Calculations with PET-OMAD-S+D3(BJ) in UPET 0.3.1 were run for HfTiPb2O6 (I4mm) to find the biaxial strain in the (100) plane giving an in-plane stress of -2.58 GPa, within 0.50 GPa. The available settings were -2, -1, +1 and +2 %, and no runs were made at other values.

The first run, at +1 %, gave 2.31 GPa. So far the value had been too high. It is established that more stretching needs more tensile stress, so -1 % was chosen for the next run, and it gave -2.64 GPa. This met the requirement, and no further runs were made.